Which biaxial strain in the (001) plane gives the wanted volume per atom for FeCo3 (C2/m)

The volume per atom of FeCo3 (C2/m) should come to 10.980 Å³, within 0.010 Å³. The question is which biaxial strain in the (001) plane achieves this. Runs with SevenNet-0 in SevenNet are used to find out. Settings are fixed in advance. They are -2.4, -1.2, 0, +1.2 and +2.4 %, and runs are possible at these only.

The search starts at 0 %. The result is 11.063 Å³. The value so far is too high. It is known that stretching a crystal usually gives it more volume. The next setting is therefore −2.4 %. It gives 10.892 Å³. A linear estimate from the last two runs points to about −1.2 %. The closest setting that can be used is −1.2 %. The result there is 10.983 Å³. The result meets the target of 10.980 Å³ within the tolerance. The search stops after three runs.